Here, 13 crystals that contain gallium are candidates for an elastic constant C33 of 337 GPa, with a tolerance of 10 GPa. Their elastic constants C33 are calculated singly with LDA, run in the unnamed code, until one fits. The following table gives the formation energy for every candidate, taken from earlier calculations.

```
candidate,structure,formation energy (eV/atom)
AlGa2N3,P3m1,-1.0769
ScAlGa2Se6,R3,-0.8158
ScAlGa2S6,R3,-1.1269
GaInN2,P3m1,-0.3825
Y2ScGaN4,R-3m,-1.5990
AlGaIn2O6,P-6m2,-2.3246
ScGa2N3,P3m1,-1.1077
GaInSeS,R3m,-0.5652
GaAs,wurtzite,-0.3099
Ga2AsP,R3m,-0.3591
AlGa2InO6,R3,-2.3859
ScAlGa2O6,R3,-2.8901
KNaGa3,I4/mmm,-0.1420
```

For crystals that contain gallium, earlier work suggests a general tendency: where the formation energy is higher, the elastic constant C33 is mostly lower. The search makes use of this.

1. For GaInSeS, the first crystal examined, the result is 36 GPa.
2. With the value below the target, ScAlGa2O6 is chosen for its lower formation energy of -2.8901 eV/atom. Its result is 349 GPa.
3. The result exceeds the target, and the search turns to a higher formation energy. The choice is AlGa2InO6, at -2.3859 eV/atom, which yields 329 GPa.

That matches the target of 337 GPa, so this crystal is the one being looked for.